The task was to find the pressure at which the mean nearest-neighbour distance of Al2GaN3 (C222) reached 1.8935 Å, within 0.0010 Å. This was determined with PET-OMat-S+D3(BJ) calculations in UPET 0.3.1. No runs could be made outside the settings 0, 2.5, 5 and 7.5 GPa.

The search started at 0 GPa, which gave 1.9020 Å. It was known that pressure usually brings the atoms closer together. As the current value was too high, the search moved to 5 GPa, which gave 1.8865 Å.

A linear estimate from the last two results put the target at about 2.7 GPa. The run was made at 2.5 GPa, the closest setting, and gave 1.8941 Å. This satisfied the target value, 1.8935 Å, within the tolerance. The search was stopped after three runs.